Minimum direct gap among crystals that contain aluminium

Here the target is a minimum direct gap of 2.97 eV, within 0.10 eV. There are 13 crystals that contain aluminium to choose from. We work through them one at a time with PBEsol+SOC in GPAW. The geometries come from an earlier relaxation with r2SCAN. The mean atomic mass is already known for every candidate. It is listed below.

```
candidate   structure  mean atomic mass (u)
AlAuS2          I-42d                    72
AlAgSiS4          I-4                    42
AlIn2AsP2        P3m1                    66
Al6GaSbAs6         Cm                    57
NaAlS2          I-42d                    29
Sc3AlN4          Cmmm                    27
ScAl2GaO6       P-3m1                    26
AlGaInAs3        Imm2                    73
AlN         rock salt                    20
Al8As5P3         Amm2                    43
Al6GaAs6P          Cm                    51
GaAlN2           P3m1                    31
AlAgS2          I-42d                    50
```

Earlier results for crystals that contain aluminium show a pattern. Those with a higher mean atomic mass mostly have a smaller minimum direct gap. This guides our choice.

The first candidate is AlN. Its minimum direct gap comes out at 5.75 eV. This is above the target. Next comes Al6GaAs6P, whose mean atomic mass is higher: 51 u. It gives 1.54 eV. The last two results, joined by a straight line, point to a mean atomic mass of roughly 40 u. Next: AlAgSiS4 (42 u), result 3.00 eV. That is the crystal we wanted. It took three runs.